For Cd3BiAs2N (P-6m2), the pressure giving a density of 6.37 g/cm³, within 0.03 g/cm³, was sought. The runs used CHGNet 0.3.0 in the chgnet package. Runs were available for 0, 1.5, 3 and 4.5 GPa, and only for these.

The first run, at 0 GPa, gave 6.17 g/cm³.
The value so far was too low. Because pressure raises the density, the next run used 3 GPa, which gave 6.54 g/cm³.
Taking a straight line through the previous two runs, the target lay at about 1.6 GPa. 1.5 GPa was the nearest setting available and gave 6.38 g/cm³.
The target was reached at 1.5 GPa, with 6.38 g/cm³. The search took three runs.